Setting the biaxial strain in the (001) plane for a target density in Mg2ZnO3 (C2/m)

Calculations with PBEsol in GPAW are used to find the biaxial strain in the (001) plane at which the density of Mg2ZnO3 (C2/m) comes to 4.85 g/cm³, within 0.01 g/cm³. The available runs cover -3, -2, -1 and 0 % and nothing in between.

A first run at 0 % returns 4.72 g/cm³. So far the result is too low, and stretching a crystal usually lowers its density. That points the search toward -1 %, where the value becomes 4.79 g/cm³.

The last two results, joined by a straight line, suggest about -1.9 %. At -2 %, the nearest setting on offer, the value is 4.85 g/cm³. This lies close enough to the target to end the search.